Share of S replaced by Te as a means of setting the mean nearest-neighbour distance of Zn2SeS (P-4m2)

For Zn2SeS (P-4m2), we seek the share of S replaced by Te that yields a mean nearest-neighbour distance of 2.354 Å to within 0.007 Å, by means of PET-OMAD-S+D3(BJ) calculations in UPET 0.3.1. The search is restricted to the discrete settings 0, 33.3, 66.7 and 100 %.

An initial run at 0 % yields 2.334 Å.

With the extreme setting yielding an insufficient value in the first run, the remaining candidates all lie on a single side. The subsequent calculation at 33.3 % returns 2.354 Å. Agreement with 2.354 Å is thus achieved within the tolerance, concluding the search after two runs.